Out of 12 crystals that contain aluminium, which one has a transverse speed of sound of 3.05 km/s, to within 0.08 km/s? I calculated the candidates one by one with PBEsol in VASP 6.6.1. The table below lists the mean atomic mass of each candidate, which is known in advance.

```
candidate,mean atomic mass (u)
Al6SbAs3P2 (P3m1),47.53
AlIn2F9 (P-3m1),35.63
AlIn3Sb2P2 (Amm2),84.61
Al5W (P6_322),53.12
Al4AsP3 (P3m1),34.47
AlGa4Sb5 (I-4m2),91.47
Al2Ga2SiO8 (C2/m),26.88
AlCu (Pmmn),45.26
Al3BiO6 (C2),38.59
Al4As2PN (R3m),37.84
Al2GaInSe6 (P1),71.23
ZnAlSbTe (R3m),85.43
```

In crystals that contain aluminium, the mean atomic mass and transverse speed of sound have tended to move in opposite directions in earlier results: a higher mean atomic mass mostly means a lower transverse speed of sound. That guides the search.

1. Starting with Al2GaInSe6, the calculated transverse speed of sound is 2.00 km/s.
2. That is too low, so the next candidate should have a lower mean atomic mass: AlCu, with 45.26 u. It gives 2.98 km/s.

This crystal matches the target within tolerance, which ends the search.